I want to find which of 12 crystals of space group R3m that contain selenium has a band gap of 1.54 eV, within 0.05 eV. I calculate the band gap one candidate at a time with HSE06 in the unnamed code. I used structures relaxed with PBE as input for these calculations.

Below are the candidates with their known mean atomic mass.

\begin{tabular}{lr}
\hline
candidate & mean atomic mass (u) \\
\hline
Zn3Cd2Te3Se2 & 96.2 \\
Ca2Zn3Te3Se2 & 81.7 \\
ZnCdSe2 & 83.9 \\
Zn2Cd2Te3Se & 102.2 \\
Zn2Pb2Te3Se & 125.9 \\
Zn4Cd3HgSe8 & 89.4 \\
ZnHgTeSe & 118.1 \\
NbCu3SeS3 & 57.3 \\
Sn4Se3S5 & 72.7 \\
Mg2Zn3Te3Se2 & 78.5 \\
MnZnSe2 & 69.6 \\
MgMnSe2 & 59.3 \\
\hline
\end{tabular}

I rely on a trend seen in earlier results for crystals of space group R3m that contain selenium: those with a higher mean atomic mass mostly have a smaller band gap.

The first candidate is MgMnSe2, and its band gap comes out as 2.20 eV.

To bring the value down I go to a higher mean atomic mass: Zn4Cd3HgSe8 at 89.4 u gives 1.32 eV.

Going by a straight line through the last two results, the target lies near a mean atomic mass of 81.9 u. The closest remaining candidate is Ca2Zn3Te3Se2, at 81.7 u, which gives 1.37 eV.

To bring the value up I go to a lower mean atomic mass: Sn4Se3S5 at 72.7 u gives 1.34 eV.

The rule of thumb fails for Sn4Se3S5: the result moved away from the target. Clearly the mean atomic mass is not all that matters. I keep searching. To bring the value up I go to a lower mean atomic mass: MnZnSe2 at 69.6 u gives 1.53 eV.

This is the crystal I was looking for.